We search among 13 crystals that contain vanadium for a crystal with a maximum zone-centre phonon frequency without LO shift of 267 cm⁻¹, within 30 cm⁻¹. We calculate the maximum zone-centre phonon frequency without LO shift for one candidate at a time with PET-OMat-S in UPET 0.3.1.

Earlier calculations provide the mean nearest-neighbour distance of each candidate, listed in the following table.

```
candidate,mean nearest-neighbour distance (Å)
Li2VBiS6 (R-3),2.389
TiNbVN3 (P3m1),2.134
HfTiV2O8 (P2),1.919
VBC (P-6m2),1.857
Hf2Nb2VN5 (I4/mmm),2.152
VW3 (Cmmm),2.677
TiVSi4 (P2_1/m),2.478
VMoB4 (P-6m2),1.906
VWO5 (Pmma),1.914
LiVNCl (P-6m2),2.226
ScTaV4 (F-43m),2.704
Li2ScVRh4 (R-3m),2.536
TiTaVSi3 (Imm2),2.490
```

The choice of candidates follows a trend seen in earlier results for crystals that contain vanadium. In these, a larger mean nearest-neighbour distance usually comes with a lower maximum zone-centre phonon frequency without LO shift.

1. Our first calculation, for TiVSi4, gives 447 cm⁻¹.
2. This is too high, so we turn to a crystal with a larger mean nearest-neighbour distance: ScTaV4, with a mean nearest-neighbour distance of 2.704 Å, gives 275 cm⁻¹.

This crystal fulfils the criterion, which concludes the search.